A density of 2.916 g/cm³, within 0.500 g/cm³, is looked for among 12 crystals of space group F-43m. Candidates are calculated singly with PBEsol in GPAW. Known values of mean atomic mass for all candidates are given in the following table.

| candidate | mean atomic mass (u) |
|---|---|
| CaHfMoO6 | 46 |
| SrMgAgN | 58 |
| KLaHfNbO6 | 55 |
| ZnWO4 | 52 |
| BaMgCdTeO6 | 50 |
| MgAgHgSn | 113 |
| MgSc4ZnS8 | 38 |
| LiAlAuPb | 110 |
| YNbMo4 | 94 |
| MgZrRuSn | 84 |
| TaNbW4 | 168 |
| ZnPt2Sn | 144 |

Previous calculations on crystals of space group F-43m mostly show a higher density for those with a higher mean atomic mass. The search was guided accordingly.

1. For MgZrRuSn, the first candidate, a density of 7.684 g/cm³ is calculated.
2. The value lies above the target, and a candidate with a lower mean atomic mass is taken: MgSc4ZnS8 (38 u), which gives 3.028 g/cm³.

With this, the sought crystal is found, and no further candidates were calculated.